This section searches 9 crystals of space group Imm2 that contain phosphorus for a maximum zone-centre phonon frequency without LO shift of 389.0 cm⁻¹, with a tolerance of 5.0 cm⁻¹. We compute the maximum zone-centre phonon frequency without LO shift of one candidate after another with r2SCAN in the unnamed code. Each candidate comes with a known mean atomic mass, listed here.

| candidate | mean atomic mass (u) |
|---|---|
| Ga5As4P | 67.93 |
| Ga5AsP4 | 54.74 |
| In5AsP4 | 77.29 |
| AlGaInP3 | 50.74 |
| Al2Ga2InP5 | 46.31 |
| Ga3Sb2P | 80.61 |
| In3AsP2 | 80.22 |
| CuSi2P3 | 35.44 |
| TaNbP2 | 83.95 |

The choice of the next candidate follows a trend seen in earlier results for crystals of space group Imm2 that contain phosphorus: a higher mean atomic mass mostly comes with a lower maximum zone-centre phonon frequency without LO shift.

1. We take Ga5As4P first and obtain a maximum zone-centre phonon frequency without LO shift of 359.4 cm⁻¹.
2. This result is too low, so we turn to a crystal with a lower mean atomic mass: Ga5AsP4, whose mean atomic mass is 54.74 u. It gives 386.1 cm⁻¹.

The crystal therefore satisfies the condition, and the search stops here.